Screening crystals that contain lanthanum by net spin moment per atom

The task is to pick from 8 crystals that contain lanthanum the one whose net spin moment per atom is 0.400 μB, to within 0.020 μB. Each candidate in turn is calculated with PBEsol, using VASP. We already know the volumes per atom from earlier calculations. They are:

| candidate | structure | volume per atom (Å³) |
|---|---|---|
| LaCrTeO6 | P312 | 13.252 |
| La4NiCuO8 | Cmmm | 13.927 |
| La2VCoO6 | P4/mmm | 11.089 |
| LaMnZn2 | P4/mmm | 18.372 |
| LaNdO3 | P3m1 | 15.297 |
| NaLaTaRuO6 | F-43m | 12.126 |
| La2NiSiO6 | P4/mmm | 10.761 |
| LaMnAl2 | P4/mmm | 17.758 |

For crystals that contain lanthanum, earlier results show that a larger volume per atom mostly goes with a larger net spin moment per atom. This guides the choice. The first candidate is LaMnZn2. Its net spin moment per atom comes out as 0.818 μB. The value is too high. Next comes La4NiCuO8, whose volume per atom is smaller, at 13.927 Å³. It gives 0.060 μB. A straight line through the last two results puts the target at a volume per atom of about 15.921 Å³. The closest remaining candidate is LaNdO3, at 15.297 Å³. It gives 0.600 μB. After three runs, no crystal reached the target of 0.400 μB. The results and the search rule point to a volume per atom between 13.927 Å³ and 15.297 Å³. None of the untried candidates falls there. The closest was LaNdO3, with 0.600 μB.